I sought the strain along [1-100] under uniaxial stress at which the volume per atom of PtSe2 (CdI2 type) reaches 19.79 Å³ within 0.01 Å³, using PBE+D3(BJ) calculations in the unnamed plane-wave code. Calculations can be carried out only at the following settings: -2.4, -1.2, 0, +1.2 and +2.4 %.

The first run, at -2.4 %, gave 19.68 Å³.

The value obtained so far was too low. Since stretching a crystal usually gives it more volume, I chose 0 % as the next setting, which gave 19.77 Å³.

Since the change was in the right direction but too small, I pushed further, to +1.2 %, and found 19.82 Å³.

Neither 0 % nor +1.2 % brought the result within the tolerance, although these adjacent settings bracket the target of 19.79 Å³. The best of the two is 0 %, at 19.77 Å³. By linear interpolation, the target would be met at approximately +0.5 %.